Runs with HSE06@PBE in GPAW 26.7.0 were used to locate the pressure at which the minimum direct gap of Rb2SnCl6 (Fm-3m) equals 3.873 eV to within 0.008 eV. These runs start from structures that had already been relaxed with r2SCAN. Only 0, 0.5, 1, 1.5 and 2 GPa are available as settings for the runs.

The first run, at 1.5 GPa, gives 3.745 eV. Too low, and one result says nothing about the direction. The next run, at 0.5 GPa, gives 3.823 eV. The straight line through the two most recent points crosses the target at about −0.14 GPa. Running at 0 GPa, the nearest option, gives 3.872 eV. The value is acceptably close to 3.873 eV, so no further runs are needed.